I sought, among 13 crystals that contain oxygen, a crystal with a mean nearest-neighbour distance of 2.04 Å within 0.02 Å. The mean nearest-neighbour distance was computed with PBEsol in the unnamed code, one candidate at a time.

For each candidate the mean atomic mass is already known. It is listed in the following table.

| candidate | structure | mean atomic mass (u) |
|---|---|---|
| BaCuO2 | P4/mmm | 58 |
| TiWO5 | I4mm | 45 |
| SrLaZr2O6 | I-42m | 50 |
| Na2TeO3 | Pma2 | 37 |
| NdAl2BO6 | R32 | 31 |
| SrCdRuO4 | I4mm | 52 |
| Li2FeO2 | Immm | 20 |
| Li2H6SeSO10 | P1 | 15 |
| MgGe2TeO6 | Fm-3m | 39 |
| PbSeO | P2_13 | 101 |
| Sr2TiCrO6 | P4/mmm | 37 |
| CaLi2SiO4 | I-42m | 18 |
| ZrSiO4 | P4/nbm | 31 |

For crystals that contain oxygen, previous results indicate that the mean nearest-neighbour distance is mostly larger when the mean atomic mass is higher. This tells me which candidate to take next.

For PbSeO, the first candidate, I obtain 2.43 Å.

Since the value exceeds the target, the next candidate should have a lower mean atomic mass. I chose BaCuO2 (58 u) and obtained 2.16 Å.

On a linear estimate, the target corresponds to a mean atomic mass of about 39 u. Among the candidates not yet tried, MgGe2TeO6 is closest with 39 u. Its result is 2.08 Å.

The result is above the target. Moving to a lower mean atomic mass, I took Na2TeO3, at 37 u, which gives 2.03 Å.

The search is over: this is the crystal that meets the target of 2.04 Å.